Calculations with SevenNet-0 in SevenNet 0.13.0 were used to determine at which biaxial strain in the (110) plane the strain normal to the plane of Ta3Au (Pm-3n) comes to 3.55 %, within 0.50 %. Runs are available at -3, -1.5, +1.5 and +3 % and at no other settings, which means the setting in question can only be one of these.

Starting at -3 %, the calculation gives 4.43 %.

It is known that a crystal that is stretched in a plane usually gets thinner across it. With the current value too high, this pointed the search toward -1.5 %, and the run there gave 2.13 %. The settings -3 % and -1.5 % sit next to each other and their results enclose 3.55 %, but both fall outside the tolerance. Of the two, -3 % comes closest, at 4.43 %. A straight line drawn between the results meets the target at roughly -2.4 %.